For Cd5Te2SeS2 (I-4m2) I look for the strain along [001] under uniaxial stress at which the uniaxial stress comes to −0.305 GPa, within 0.060 GPa, using PBE calculations in Quantum ESPRESSO 7.5. Keep in mind that the only settings I am able to compute are -2.4, -1.2, +1.2 and +2.4 %.

At +1.2 % I obtain 0.286 GPa. Since the value is too high and more stretching needs more tensile stress, I shift to −1.2 %. The result there is −0.301 GPa. The result lies within the tolerance of the target, so I am done after two runs.